# Minimum direct gap of ZrSiC2 (P6_3mc) as a function of biaxial strain in the (0001) plane

This search looks for the biaxial strain in the (0001) plane that gives ZrSiC2 (P6_3mc) a minimum direct gap of 0.796 eV, with a tolerance of 0.004 eV. All runs use PBEsol in VASP 6.6.1. The available settings are limited to -3, -2, -1 and 0 %.

Starting at 0 % gives a value of 0.833 eV.

With the extreme setting, the first result was too high. The search therefore continued on the one remaining side with −2 %, which gave 0.769 eV.

By a straight line through the two latest values, the target lies at about −1.2 %. At −1 %, the nearest setting, the result is 0.797 eV.

The target of 0.796 eV is met within the tolerance, and the search is complete.

All runs are listed below in the order in which they were carried out.

```json
[
  {"strain (%)": 0, "minimum direct gap (eV)": 0.833},
  {"strain (%)": -2, "minimum direct gap (eV)": 0.769},
  {"strain (%)": -1, "minimum direct gap (eV)": 0.797}
]
```